We have 15 crystals that contain nitrogen. We want one with a density of 6.51 g/cm³, give or take 0.20 g/cm³. Each candidate is calculated in turn, using PBEsol in Quantum ESPRESSO 7.5. The mean atomic mass needs no new calculation. Here are the known values for all candidates.

| candidate | structure | mean atomic mass (u) |
|---|---|---|
| YScIn2N4 | Cm | 52.44 |
| Al3Ga2InN6 | Cm | 34.94 |
| MgHfN2 | I4_1/amd | 57.70 |
| Al2Ga3InN6 | P3m1 | 38.50 |
| YSc2In2N5 | R3m | 47.85 |
| Hf2Mo3N5 | I4/mmm | 71.49 |
| ZrTi7N8 | P2/m | 33.65 |
| Sc2InN3 | Immm | 41.13 |
| Zr3N2O3 | Cmc2_1 | 43.71 |
| GaSb3N4 | P3m1 | 61.38 |
| Zr2CN | Imma | 52.12 |
| AlIn3N4 | Pm-3m | 53.43 |
| Si3Ge2SnN8 | C2 | 32.88 |
| CsLiSnN2 | P-4m2 | 57.31 |
| TaNb3PN3 | Pm | 66.58 |

Among crystals that contain nitrogen, a higher mean atomic mass mostly goes with a higher density. This guides our choice.

The first candidate is AlIn3N4. Its density comes out at 7.62 g/cm³. Too high, so the next pick has a lower mean atomic mass. That is YSc2In2N5, at 47.85 u, and it comes out at 6.44 g/cm³. We have found the crystal we were looking for. The search is over.